To see where the mean nearest-neighbour distance of Hg3Te2Se (P3m1) comes to 2.7294 Å within 0.0008 Å, I varied the strain along [0001] under uniaxial stress and calculated each case with PBEsol in VASP. Any run I do has to be at one of -3.6, -2.4, -1.2 and 0 %, as no other settings are possible.

I began with -2.4 %, which gave 2.7315 Å. The value so far was too high. Since stretching a crystal usually moves its atoms apart, I knew which side to go to, and the next run at -3.6 % gave 2.7276 Å. I ended without a setting that works. -3.6 % and -2.4 % are adjacent settings whose results bracket 2.7294 Å, yet both miss the tolerance. -3.6 % comes closest at 2.7276 Å, and interpolating linearly puts the target near -3.0 %.